The task is to determine the biaxial strain in the (0001) plane at which the minimum direct gap of PbSb2O6 (P-31m) reaches 3.54 eV, within 0.03 eV. This is addressed by calculations with r2SCAN in VASP. Only the following settings can be evaluated: -4.5, -3, -1.5 and 0 %.

An initial run is made at 0 % and gives 2.92 eV. The first run, at the extreme setting, fell short of the target. The search is thus confined to one side, and the next run, at -3 %, gives 3.37 eV. Drawing a straight line through the two most recent results gives an estimate of about -4.1 %. At -4.5 %, the nearest setting available, the value is 3.56 eV. This meets the tolerance, and the search is complete after three runs.